## Search among crystals that contain molybdenum for a set shear modulus

This entry records a search among 9 crystals that contain molybdenum for one with a shear modulus of 40 GPa, within 1 GPa. Candidates are calculated one after another with r2SCAN+rVV10, using the unnamed code.

Each candidate's mean nearest-neighbour distance is already known from earlier work and is given in the table below.

| candidate | structure | mean nearest-neighbour distance (Å) |
|---|---|---|
| W3MoSe8 | P-6m2 | 2.530 |
| AlOs2Mo | Heusler | 2.642 |
| W3MoS8 | P-6m2 | 2.406 |
| Mo3Te5Se | R3 | 2.584 |
| W3MoO8 | P-6m2 | 2.031 |
| WMo3S8 | P-6m2 | 2.404 |
| MoSeS | R3m | 2.448 |
| W3MoTe8 | P-6m2 | 2.722 |
| MoTe2 | P6_3/mmc | 2.721 |

For crystals that contain molybdenum, previous results suggest that the shear modulus is mostly lower when the mean nearest-neighbour distance is larger, and the candidates are chosen with this in mind.

The first candidate is W3MoSe8, with a shear modulus of 37 GPa. This is too low, so a crystal with a smaller mean nearest-neighbour distance is tried next: MoSeS, whose mean nearest-neighbour distance is 2.448 Å. It gives 36 GPa. The result for MoSeS moved away from the target, against the rule of thumb, so the mean nearest-neighbour distance is not all that counts. As the result is too low, the search moves to a smaller mean nearest-neighbour distance, choosing WMo3S8 (2.404 Å). This gives 41 GPa. This is the crystal that matches 40 GPa, so the search finishes here.